A wanted volume per atom for RuO2 (rutile), reached by changing the biaxial strain in the (001) plane

At which biaxial strain in the (001) plane does the volume per atom of RuO2 (rutile) come to 10.733 Å³? The tolerance is 0.030 Å³. Runs are done with GFN1-xTB in tblite. Calculations can be done for -2.4, -1.2, 0, +1.2 and +2.4 % and for no other settings.

First setting 0 %. The value comes out as 10.553 Å³.

The result is too low. From physics, stretching a crystal usually gives it more volume. That points to +1.2 % as the next setting. +1.2 % gives 10.716 Å³.

The value is within the tolerance. The target was 10.733 Å³. Runs made: two runs.